Question: which of 8 crystals that contain cadmium has an elastic constant C33 of 136.7 GPa, within 8.0 GPa? The elastic constant C33 is calculated one candidate at a time with SevenNet-l3i5 in SevenNet. Known formation energies of the candidates, from earlier calculations:

\begin{tabular}{lr}
\hline
candidate & formation energy (eV/atom) \\
\hline
CdSnO3 (R32) & -1.39 \\
MgScGa3CdO8 (R3m) & -2.15 \\
ZnCdGe2O6 (R3) & -1.48 \\
In2CdGeO6 (P-6m2) & -1.31 \\
Mg4Cd3O7 (R-3m) & -1.93 \\
Mn2Cd2Te3Se (P3m1) & -0.26 \\
CdSiSb2 (I-42d) & 0.06 \\
MnCdFePb (P4mm) & 0.48 \\
\hline
\end{tabular}

The choice of candidates follows a trend seen earlier for crystals that contain cadmium. Those with a higher formation energy mostly have a lower elastic constant C33. The search starts at Mn2Cd2Te3Se, which gives an elastic constant C33 of 73.0 GPa. The result is too low. Moving to a lower formation energy, In2CdGeO6 at -1.31 eV/atom gives 96.7 GPa. To bring the value up, Mg4Cd3O7 is chosen for its lower formation energy (-1.93 eV/atom). Result: 278.1 GPa. Linear estimate: target near formation energy -1.45 eV/atom. ZnCdGe2O6, at -1.48 eV/atom, is closest among those left and gives 129.9 GPa. This crystal matches the target within the tolerance, which ends the search after four runs.